**Biaxial strain in its plane as a means to set the ionisation energy of GaSbBr6 (single layer)**

At which biaxial strain in its plane does the ionisation energy of GaSbBr6 (single layer) reach 7.38 eV, within 0.02 eV? We answer this with HSE06@PBE calculations in GPAW 26.7.0. All crystal structures had been relaxed with PBE prior to these calculations. Calculations are available only at 0, +1.5, +3 and +6 %.

We begin at 0 % and obtain 7.20 eV. An end setting was tried first, and its result fell below the target. Settings on one side are left, so +1.5 % is run next, yielding 7.28 eV. The linear estimate is about +3.4 %. Its nearest available setting, +3 %, returns 7.37 eV. This meets the target of 7.38 eV within tolerance, ending the search after three runs.